The search looks for the biaxial strain in the (0001) plane that brings the minimum direct gap of MoS2 (P6_3/mmc) to 1.600 eV within 0.020 eV, using PW91 calculations in FLEUR MaX-R8.1. All calculations use structures relaxed earlier with PBE+D3(BJ). Runs are possible only at -1, 0, +1 and +2 %.

Starting at 0 %, the result is 1.703 eV.

The result lies above the target, and a single run gives no direction. The run at −1 % gives 1.816 eV.

The last two runs give a linear estimate of about +0.9 %, so the next run is at +1 %, the nearest available setting. It gives 1.592 eV.

The result lies within the tolerance of the target, and the search stops after three runs.